We look for the pressure at which TiSi4C5 (R3m) has a mean nearest-neighbour distance of 1.8799 Å. A deviation of up to 0.0008 Å is accepted. Each run is an LDA calculation with Quantum ESPRESSO 7.5. The list of possible settings is fixed: 0, 2, 4 and 6 GPa. Runs at other settings are not possible.

Starting point: 0 GPa. This gives 1.8856 Å.

The last result is too high. The relevant physics is that pressure usually brings the atoms closer together. 4 GPa lies on the side this suggests. Its result is 1.8746 Å.

The last two runs suggest, by a straight line, a setting of about 2.1 GPa. The closest we can use is 2 GPa. It gives 1.8799 Å.

This value is close enough to the target of 1.8799 Å. The search took three runs.